Here the candidates are 11 crystals that contain tin, and the target is a volume per atom of 18.66 Å³ within 0.50 Å³. We compute it with HSE06 in the unnamed plane-wave code for one crystal at a time. The mean atomic mass is already known for every candidate and is listed below.

```
candidate            mean atomic mass (u)
Ni4Sn2BiSb (I4/mmm)                100.37
TiSn3O8 (Immm)                      44.33
CuAu2Sn3 (R-3c)                    135.60
Ba2Sn3O8 (C2/m)                     58.37
TiSn (NiAs type)                    83.29
NiAuSn2 (P-3m1)                    123.27
VSnO4 (Cmmm)                        38.94
Cd2SiSnP4 (I-4)                     61.94
Ag2HgSnSe4 (I-42m)                 106.37
Nb3Sn (Pm-3n)                       99.36
TiSn3O8 (C222)                      44.33
```

In earlier work on crystals that contain tin, crystals with a higher mean atomic mass mostly had a larger volume per atom. We rely on this trend, within crystals that contain tin, to pick the next candidate.

We start with TiSn3O8 (Immm) and obtain 11.60 Å³.

The result is below target, so Nb3Sn, with a higher mean atomic mass of 99.36 u, is next. It gives 18.43 Å³.

That makes it the crystal we set out to find.